# Search among crystals of space group Pmm2 that contain carbon for a target transverse speed of sound

Among 11 crystals of space group Pmm2 that contain carbon, I searched for one whose transverse speed of sound equals 3.136 km/s to within 0.050 km/s, using PET-OMat-S calculations in UPET, one candidate at a time. Earlier calculations provide the volume per atom for each candidate, as listed in the following table.

```
candidate  volume per atom (Å³)
TiTaCN                    10.80
TaNbC2                    11.68
NbVCN                     10.18
TaNbCN                    11.33
TaVCN                     10.14
TaWCN                     10.83
MgGaB2C2                  10.87
WMoSiC                    13.15
VWC2                       9.90
Si2SnC                    17.89
NbW3C2N2                  10.68
```

To choose among the candidates, I relied on earlier results for crystals of space group Pmm2 that contain carbon: in these, the transverse speed of sound is mostly lower where the volume per atom is larger.

Starting with MgGaB2C2, I obtain 4.008 km/s. Since the result exceeds the target, the next candidate has a larger volume per atom. I took WMoSiC (13.15 Å³) and obtained 3.115 km/s. For WMoSiC, I obtain 3.115 km/s, which satisfies the target after two runs.